**Crystals that contain tungsten: crystal with a given minimum direct gap**

Of 11 crystals that contain tungsten, one with a minimum direct gap of 0.96 eV, within 0.03 eV, is sought. Each candidate is calculated in turn with optB88-vdW in CP2K 2026.2.

Values of mean nearest-neighbour distance from earlier calculations are as follows.

| candidate | structure | mean nearest-neighbour distance (Å) |
|---|---|---|
| WMoSe4 | Pmmn | 2.561 |
| WMoSe4 | P-3m1 | 2.561 |
| WSe2 | P6_3mc | 2.558 |
| WMoTe2Se2 | P-6m2 | 2.663 |
| WMoS4 | P-3m1 | 2.423 |
| W3Te5S | Cm | 2.618 |
| WMoTe4 | P-6m2 | 2.768 |
| W2TeSe3 | P3m1 | 2.601 |
| WSeS | R3m | 2.475 |
| W3MoSe2S6 | P3m1 | 2.448 |
| WMo3Se8 | Pmm2 | 2.559 |

In earlier results for crystals that contain tungsten, the minimum direct gap is mostly smaller where the mean nearest-neighbour distance is larger. This is used to select among the candidates.

The first candidate is WMoSe4 (P-3m1). Its minimum direct gap: 1.17 eV. Too high, so a crystal with a larger mean nearest-neighbour distance is next: W3Te5S, with mean nearest-neighbour distance 2.618 Å. It gives 0.89 eV. Estimate (straight line, last two results): mean nearest-neighbour distance of 2.604 Å. Remaining candidate closest to it: W2TeSe3, 2.601 Å. Result: 0.97 eV. The target is 0.96 eV, and this crystal meets it. Total: three runs.